Target: a density of 7.31 g/cm³ ± 0.01 g/cm³ for CoNiSiGe (P4mm). Setting varied: biaxial strain in the (100) plane. Method: PET-OMat-S, run in UPET. Runs are possible only at the following settings: -3, -1.5, 0, +1.5 and +3 %.

The search starts at 0 %, which gives 7.39 g/cm³. The result so far is too high. As stretching a crystal usually lowers its density, the search moves to +1.5 %, which yields 7.36 g/cm³.

A linear estimate from the last two runs gives about +4.0 %. The next run uses the nearest setting, +3 %, and gives 7.31 g/cm³. The target is met at +3 % (7.31 g/cm³) after three runs.